Using PBE in CP2K, we calculate the formation energy of one candidate at a time, looking among 10 crystals of space group P-4m2 that contain antimony for one that gives −0.08 eV/atom within 0.01 eV/atom. Earlier calculations give the volume per atom for every candidate, as shown in the following table.

| candidate | volume per atom (Å³) |
|---|---|
| AlBiSb2 | 37.07 |
| AlTlSb2 | 34.62 |
| Al2Ga2Sb3P | 27.84 |
| Al3GaSb2P2 | 25.19 |
| Al2SbP | 25.30 |
| Al2SbAs | 26.88 |
| LiTlSnSb2 | 36.27 |
| Ca2Sn2Pb3Sb | 29.49 |
| Ga2SbAs | 27.12 |
| Ta5NbSb2 | 18.63 |

When we look at earlier results for crystals of space group P-4m2 that contain antimony, a larger volume per atom tends to go with a higher formation energy. That gives us a sensible way to choose.

We start with Al3GaSb2P2. The calculation gives −0.35 eV/atom.

Too low. The next candidate should have a larger volume per atom, so we take LiTlSnSb2, at 36.27 Å³, and get −0.07 eV/atom.

This crystal matches the target closely enough, and the search is complete.